Which biaxial strain in the (001) plane gives CrWN2 (Pmm2) a volume per atom of 9.014 Å³? The tolerance is 0.020 Å³. Runs with r2SCAN in VASP settle this. Runs are available only at the following settings: -1.6, -0.8, 0, +0.8 and +1.6 %.

The search starts at 0 %. The value there is 9.225 Å³. The value so far is too high. It is known that stretching a crystal usually gives it more volume. The next setting is chosen on the side this points to. That setting is -1.6 %. It gives 9.024 Å³. This is close enough to the target. No further runs are needed.